I search 9 crystals that contain cobalt for a Sommerfeld coefficient of 18.267 mJ/(K²·mol of atoms), within 0.500 mJ/(K²·mol of atoms), calculating each candidate in turn with PBEsol+DMFT in w2dynamics 1.1.5 on the bands of Quantum ESPRESSO 7.5. The crystal structures used here had been relaxed beforehand with PBEsol. The DMFT results are for the paramagnetic state at 600 K.

The table gives the quasiparticle mass enhancement of each candidate, taken from earlier calculations.

| candidate | structure | mass enhancement |
|---|---|---|
| Nb3Co4Ag | R-3m | 1.7 |
| CoCu5 | C2/m | 2.7 |
| TiCoGe | P-62m | 1.4 |
| CoPt2 | I4/mmm | 2.5 |
| CoPt | P4/mmm | 2.7 |
| AlCoNiIr | Pmmm | 1.8 |
| Co3Ni2Cu3 | P2/m | 3.1 |
| Co4Ni | C2/m | 2.1 |
| Co2AuSn | P4/mmm | 2.0 |

Earlier results for crystals that contain cobalt show that those with a larger quasiparticle mass enhancement mostly have a larger Sommerfeld coefficient. I use this to choose the next candidate.

The search begins with AlCoNiIr. Its Sommerfeld coefficient is 5.519 mJ/(K²·mol of atoms).

That is too low, so I take a crystal with a larger quasiparticle mass enhancement next: Co3Ni2Cu3, whose quasiparticle mass enhancement is 3.1. It gives 18.394 mJ/(K²·mol of atoms).

The result lies within the tolerance, so this crystal is the one sought.